This part searches for a value of the share of P replaced by As that brings the lattice parameter c of Al5InP6 (Cm) to 7.0383 Å. Results within 0.0100 Å count as a match. The method is PBEsol, and the program is VASP. The set of possible settings is 0, 33.3, 50, 83.3 and 100 %, and no others can be run.

The search begins at 83.3 %. Here the result is 6.9860 Å. This value is too low. One run does not show which way to go. So a second run is made at 33.3 %. It gives 6.8510 Å. The result got worse after the last step. So I went the other way, to 100 %. There the result is 7.0356 Å. This value is close enough to 7.0383 Å. No further runs are needed.